Runs with PBEsol in VASP 6.6.1 are to find the biaxial strain in the (010) plane at which the mean nearest-neighbour distance of Cr2MoSi6 (C222) is 2.4556 Å, within 0.0010 Å. Only -0.5, 0, +0.5 and +1 % are available as settings.

The first setting, 0 %, gives 2.4632 Å.

Because stretching a crystal usually moves its atoms apart and the current value is too high, -0.5 % is tried next. It gives 2.4550 Å. This lies within tolerance. No further runs are needed.